Which of 12 crystals of space group Pm has a formation energy of -0.4494 eV/atom, within 0.0400 eV/atom? The formation energy is calculated with PBE in VASP, one candidate at a time. From previous calculations, the volume per atom of every candidate is known. The table lists them.

| candidate | volume per atom (Å³) |
|---|---|
| TaCo3Ru3Mo | 13.2 |
| Ag2PdSn | 18.3 |
| Hg4Te2SeS | 32.8 |
| ZrHfCoP | 16.4 |
| Ge6SnPb | 27.7 |
| Sn2BiSb3Te8 | 32.8 |
| InFeH2O4 | 9.6 |
| Al8As3P5 | 21.8 |
| Tm2Mn9Co3As7 | 14.4 |
| Mn2Cu4SiGeS8 | 19.0 |
| Al2InN3 | 12.3 |
| Al4AsP3 | 22.2 |

Earlier results for crystals of space group Pm show that those with a larger volume per atom mostly have a higher formation energy, which helps guide the choice.

First up is Al2InN3, which gives -0.8232 eV/atom. The result is below the target. Moving to a larger volume per atom, we try Mn2Cu4SiGeS8 (19.0 Å³), which gives -0.4585 eV/atom. That is a match, which ends the search after two runs.